The biaxial strain in the (100) plane at which the volume per atom of VZn2Al (P4/mmm) reaches 13.379 Å³, within 0.020 Å³, was determined by calculations with PET-MAD-S 1.6 in UPET. No runs can be made at settings other than -3, -2, -1 and 0 %.

First, a run at 0 % was made, giving 13.693 Å³.

It is known that stretching a crystal usually gives it more volume. With the current value too high, the search was therefore moved to -2 %, where 13.375 Å³ was found. With this result the target of 13.379 Å³ is reached within the tolerance, and the search was ended after two runs.